## Searching crystals of three elements for a chosen band gap

Using PBE+D3 in SIESTA, we will calculate the band gap of 14 crystals of three elements one by one until we find one at 0.72 eV, allowing a deviation of 0.10 eV. The structures used here were relaxed beforehand with a different method, PBE.

To guide the choice, the table below gives the known mean atomic mass for every candidate.

| candidate | mean atomic mass (u) |
|---|---|
| SiGeO4 (C222_1) | 27.45 |
| GaAlN2 (Cm) | 31.18 |
| Si2GeN4 (P2_1/m) | 26.40 |
| Al5As4P (R3m) | 46.56 |
| Mg3B2S6 (Pnnm) | 26.08 |
| SnSiO4 (P-42_1m) | 35.13 |
| Al2AsP (Cm) | 39.96 |
| AlGa3S6 (Cm) | 42.85 |
| Al5Sb2As3 (C2) | 60.32 |
| Zn3Te2S (Cm) | 80.57 |
| ZnCd2Te3 (I-4m2) | 112.17 |
| LaAl3O6 (R3) | 31.59 |
| Bi2SiO5 (Cmc2_1) | 65.75 |
| MgSiO3 (C2/c) | 20.08 |

For crystals of three elements, earlier results show a common pattern: when the mean atomic mass is higher, the band gap is mostly smaller. Let's use that to pick candidates.

1. Starting with Si2GeN4, the calculation yields 3.54 eV.
2. That is too high, so next is a crystal with a higher mean atomic mass: Zn3Te2S, at 80.57 u. It gives 0.82 eV.

This is the crystal we were looking for, so the search is finished.